The target is a volume per atom of 17.4 Å³ for Mg3FeS8 (R-3), within 0.1 Å³. We calculate with PET-OMat-S in UPET to locate the biaxial strain in the (11-20) plane that gives it. Runs are available at -4.5, -3, -1.5 and 0 % and at no other setting.

The search begins at -4.5 %, which gives 16.4 Å³. It is known that stretching a crystal usually gives it more volume. As the present result is too low, the search continues with -3 % and finds 16.8 Å³. The value moves toward the target without reaching it, so the next run goes further, to -1.5 %, and yields 17.1 Å³. The last two runs define a straight line that hits the target at about 0.0 %. We calculate at the nearest available setting, 0 %, which gives 17.4 Å³. That meets the target of 17.4 Å³ within the tolerance, and the search stops after four runs.